This search determines which of 12 crystals that contain niobium reaches an elastic constant C44 of 63.1 GPa within 6.0 GPa. The elastic constant C44 is obtained with PET-MAD-S 1.6 in UPET, for one candidate per run. For each candidate, the formation energy from earlier calculations is as follows.

| candidate | structure | formation energy (eV/atom) |
|---|---|---|
| Nb2MoCN2 | P3m1 | −0.90 |
| NbPtMo2 | P4_2/mmc | −0.23 |
| TaNb6C7 | P-6m2 | −0.34 |
| HfNb5N6 | P-6m2 | −1.44 |
| NbGaN2 | P3m1 | −0.65 |
| NbRu2 | I4/mmm | −0.01 |
| HfNb2WN4 | P-6m2 | −1.15 |
| NbN | WC type | −1.37 |
| ZrHf2Nb2N5 | I4mm | −1.64 |
| NbCu | P4/nmm | 0.09 |
| Nb7Mo | Pm-3 | 0.03 |
| Ta2NbW5 | I4/mmm | −0.07 |

In earlier results for crystals that contain niobium, crystals with a higher formation energy mostly had a lower elastic constant C44, and this is used to direct the search.

The search begins with HfNb2WN4, which gives 153.5 GPa. Since the value exceeds the target, the search moves to a higher formation energy. NbPtMo2, at −0.23 eV/atom, gives 54.2 GPa. The two most recent results, on a straight line, reach the target at a formation energy of approximately −0.31 eV/atom. Calculated next: TaNb6C7 (−0.34 eV/atom), with 17.4 GPa. For TaNb6C7, the deviation from the target increased, against the expected tendency. This shows that formation energy is not the only factor. The search proceeds. To raise the result, Nb2MoCN2 is chosen, whose formation energy is lower (−0.90 eV/atom). Its value is 183.2 GPa. A straight line through the last two results puts the target at a formation energy of about −0.49 eV/atom. Of the remaining candidates, NbGaN2 (−0.65 eV/atom) comes nearest. It gives 60.3 GPa. This crystal meets the criterion, which concludes the search.